The aim of this numerical experiment is to find, among 12 crystals of space group Pmn2_1, one whose effective hole mass is 1.797 mₑ within 0.060 mₑ. The effective hole mass is calculated with PBEsol in GPAW, one candidate at a time.

The following table lists the minimum direct gap of each candidate, as known from earlier calculations.

```
candidate   minimum direct gap (eV)
ZrGeO4                         1.94
Sr2Ca2SiGe                     0.39
CdSe4S                         0.69
GeSnO4                         0.97
FeTeS                          0.49
Al2SeS                         1.78
Si3Ge                          0.53
TiGeO4                         1.63
Mg2GaAgSe4                     1.38
FeSeS                          1.03
CdPbSe2                        0.95
BaSrO4                         2.86
```

Earlier results for crystals of space group Pmn2_1 show that those with a larger minimum direct gap mostly also have a larger effective hole mass, and this guides the choice of the next candidate.

1. As the first candidate we take Al2SeS. Its effective hole mass comes out at 0.839 mₑ.
2. Because the last result is too low, we move to BaSrO4, whose minimum direct gap of 2.86 eV is larger. The calculation yields 2.254 mₑ.
3. Since the result lies above the target, we turn to a crystal with a smaller minimum direct gap, namely ZrGeO4 at 1.94 eV. It gives 1.772 mₑ.

This crystal thus meets the target within the tolerance, which concludes the search after three runs.